Which pressure brings the band gap of HC5SIO (P2_1/c) to 0.616 eV, give or take 0.020 eV? The answer comes from rVV10 calculations in the unnamed plane-wave code. The data set covers 0, 1.5, 3, 4.5 and 6 GPa and no intermediate settings.

First, at 0 GPa: 0.844 eV.

Starting from an end of the range produced a value that was too high, so all remaining candidates lie on one side. Next in line is 1.5 GPa, with a result of 0.610 eV.

With the target of 0.616 eV met within the tolerance, the search ends.

For exactly 0.616 eV, interpolation between the runs gives a setting of about 1.46 GPa.